Calculations with r2SCAN in VASP are used to find which of 12 crystals of space group Imm2 that contain tellurium has a density of 5.030 g/cm³ to within 0.200 g/cm³, treating one candidate at a time.

The candidates are listed below together with their mean atomic mass, which is known in advance.

```
candidate    mean atomic mass (u)
Mg5TeSe3S                    51.8
ZnCd2Te2Se                  104.1
Hg5Te2Se2S                  144.8
Sc2GeTe2Se2                  82.2
Zn2Hg3Te4Se                 132.2
AlGaTeS2                     57.7
Hg3TeSeS                    140.1
GeSb2Te3Se                  111.1
Cd5TeSe3S                    95.9
Hg5Te4Se                    159.2
Hg3Pb2Te4Se                 160.6
MgZn2Te3                     89.6
```

Among crystals of space group Imm2 that contain tellurium, earlier results indicate that a higher mean atomic mass mostly goes with a higher density. The search uses this as a guide.

The first candidate is ZnCd2Te2Se, with a calculated density of 5.619 g/cm³. As the value is too high, a candidate with a lower mean atomic mass is selected, namely MgZn2Te3, with 89.6 u. Its result is 4.924 g/cm³. With this result inside the tolerance, the search identifies this crystal as the one sought.